# Strain along [001] under uniaxial stress as a control on the band gap of ZrHfTi2O8 (Pm)

Calculations with GLLB-SC in GPAW 26.7.0 serve to locate the strain along [001] under uniaxial stress at which ZrHfTi2O8 (Pm) reaches a band gap of 5.933 eV, within 0.004 eV. Structures used here come from an earlier relaxation with PBEsol. The available settings were limited to -2, -1, 0, +1 and +2 %.

With the setting at -2 %, the first result is 5.907 eV. A value below the target came from the very first run, which used an extreme setting. Only the settings on the opposite side are left, and -1 % is tried next, giving 5.933 eV. With this value inside the tolerance, the search stops after two runs.